# Looking through crystals that contain arsenic for a given band gap

Among 11 crystals that contain arsenic, I searched for one with a band gap of 2.0 eV, to within 0.1 eV, calculating candidates one by one with HSE12 in VASP. Before these calculations I relaxed the structures with r2SCAN. For each candidate the table gives the known mean atomic mass.

```
candidate      structure  mean atomic mass (u)
Al2Ga4Sb3As3        P3m1                    77
In2AsP            P4/mmm                    84
In2AsP            P4/nmm                    84
BaBe2As2          I4/mmm                    61
Ga2In5As7            R3m                    88
NaLi2As          Heusler                    28
MgSnAsP       I2_12_12_1                    62
InAs           rock salt                    95
Bi3As5Te6             Pm                   126
Ga4In2Sb3As3        P3m1                    92
ZnSnAsP       I2_12_12_1                    72
```

I rely on a trend seen in earlier results for crystals that contain arsenic: those with a higher mean atomic mass mostly have a smaller band gap.

The first candidate is ZnSnAsP, and its band gap comes out as 1.4 eV. The value falls short, so the next candidate is BaBe2As2, with the lower mean atomic mass of 61 u. I get 0.9 eV. BaBe2As2 did not behave as the rule of thumb predicts and moved the value away from the target. I conclude that the mean atomic mass is not everything and continue. To bring the value up I go to a lower mean atomic mass: NaLi2As at 28 u gives 2.0 eV. So this is the one, found after three runs.